**Crystals that contain lanthanum: a search by band gap**

The candidates are 11 crystals that contain lanthanum. The goal is a band gap of 2.462 eV, within 0.100 eV. We calculate the band gap of one candidate after another, with PBEsol in SIESTA. The structures come from an earlier relaxation with r2SCAN.

Known values of the mean atomic mass for all candidates:

```
candidate    structure  mean atomic mass (u)
CsLaNb2O7       P4/mmm                 51.78
SrLaAuSi3         Amm2                 84.63
LaLuSc2O6        I-42m                 49.98
LaTaO4           P-4m2                 63.98
LaMgAlO4          Aem2                 36.31
LaZr3Si4            Pm                 65.62
La4Zr2SiO12        R-3                 50.43
LaLuAl2O6       P4/mmm                 46.38
LaAl2BiO6       P4/mmm                 49.78
La2Y2N3F3           Pm                 55.46
KLaTi2O6        P4/mmm                 36.97
```

The rule for crystals that contain lanthanum is simple. A higher mean atomic mass mostly comes with a smaller band gap. So mean atomic mass guides the search.

1. The first candidate is KLaTi2O6. Its band gap comes out as 1.798 eV.
2. The result is below the target. We pick a crystal with a lower mean atomic mass. This is LaMgAlO4, at 36.31 u. It gives 2.485 eV.

This crystal fits. The search stops here.